### Matching a desired change in volume per atom within point defects in crystals that contain tellurium

From a pool of 11 point defects in crystals that contain tellurium, one candidate at a time is calculated with PBE in GPAW, with the goal of finding a change in volume per atom of -2.4 % to within 0.2 %.

Earlier calculations provide the distance to the site's neighbours for every candidate, as summarised in the following table.

```
candidate    crystal structure                                                               defect  mean distance to neighbours (Å)
MgCd2Te2S                 Imm2                        10% Al, +2% biaxial strain in the (100) plane                             2.52
ZnHgTeSe                  Pmm2                                                              12.5% I                             3.03
Sn2TeSe                   R-3m                                           As-doped, cell of 28 atoms                             2.94
Ca3TeC                   Pm-3m                                            I-doped, cell of 35 atoms                             3.64
AlAgTe2                  I-42d                                                               25% Hg                             2.98
Zn4TeSe3                 P-43m                                           Li-doped, cell of 32 atoms                             2.56
Mg2ZnCd3Te6               C222                                           Bi-doped, cell of 24 atoms                             3.11
Pb2TeS                    R-3m  C-doped, −1.5% biaxial strain in the (0001) plane, cell of 28 atoms                             2.69
Sn2TeS3                   Ima2                                                             16.7% Cl                             2.85
HgZnTe2                   P3m1                                                              16.7% P                             2.52
CdPbTeS                    R3m                                                               25% As                             2.92
```

Among point defects in crystals that contain tellurium, previous calculations show that a larger distance to the site's neighbours generally accompanies a larger change in volume per atom. The selection is informed by this correlation. The search starts with I-doped Ca3TeC, yielding 0.5 %. With the value too high, a smaller distance to the site's neighbours is sought, and Bi-doped Mg2ZnCd3Te6 (3.11 Å) is selected. It returns 2.6 %. For Bi-doped Mg2ZnCd3Te6, the value departed from the target rather than approaching it, which shows that the distance to the site's neighbours is not the sole factor. Further candidates are considered. With the value too high, a smaller distance to the site's neighbours is sought, and HgZnTe2 with 16.7% P (2.52 Å) is selected. It returns -6.6 %. From a linear estimate through the last two points, the target should lie at a distance to the site's neighbours of approximately 2.79 Å. We therefore calculate Sn2TeS3 with 16.7% Cl (2.85 Å), the nearest remaining candidate, obtaining 2.3 %. A straight line through the last two results places the target at a distance to the site's neighbours of about 2.68 Å. Of the remaining candidates, C-doped Pb2TeS (2.69 Å) comes closest and gives -2.5 %. This crystal therefore meets the criterion of -2.4 %, and the search concludes after five runs.